Share of Y replaced by Sc and the Young's modulus of YAg (CsCl type)

For YAg (CsCl type), which share of Y replaced by Sc gives a Young's modulus of 79 GPa, within 1 GPa? Each run is a PET-OMAD-S calculation in UPET. The calculations can be done at 0, 25, 75 and 100 % and at no other setting.

A first calculation at 100 % yields 86 GPa. The first run used a setting at one end of the range. Its result was too high. Only settings on one side remain. The next run uses 25 % and gives 74 GPa. A straight line through the last two runs reaches the target at about 56 %. The nearest available setting is 75 %. It gives 79 GPa. This lies within the tolerance. The search ends.

Below is every run from the text above, in the order of calculation.

| share replaced (%) | Young's modulus (GPa) |
|---|---|
| 100 | 86 |
| 25 | 74 |
| 75 | 79 |